We look for a crystal among 10 crystals that contain arsenic with a band gap of 4.132 eV, to within 0.200 eV. Each run covers one candidate, with HSE06@PBE in GPAW 26.7.0. Relaxation of the structures was done earlier, with PBE.

Each candidate's mean atomic mass is known beforehand:

```
candidate,mean atomic mass (u)
GaBAs2 (P-4m2),57.59
Y2AsPO8 (I-4m2),34.31
Al2AsPO8 (I-4),23.99
AlIn2AsP2 (Imm2),65.58
Ga6AsP5 (Cm),54.01
Ga6AsP5 (Pmm2),54.01
Al2BAs2P (Imm2),40.93
CaNbAsO6 (P312),33.77
Al4As3F3 (Cm),38.97
TaNbAs2O10 (Pmc2_1),41.69
```

Earlier results show that for crystals that contain arsenic the mean atomic mass and the band gap mostly move in opposite directions: a higher mean atomic mass, a smaller band gap. The choice follows this rule. Starting with Al4As3F3, we obtain a band gap of 2.735 eV. Too low. We move to a lower mean atomic mass and take CaNbAsO6 (33.77 u), which gives 4.108 eV. With the target, 4.132 eV, met, this is the crystal sought. The search ends after two runs.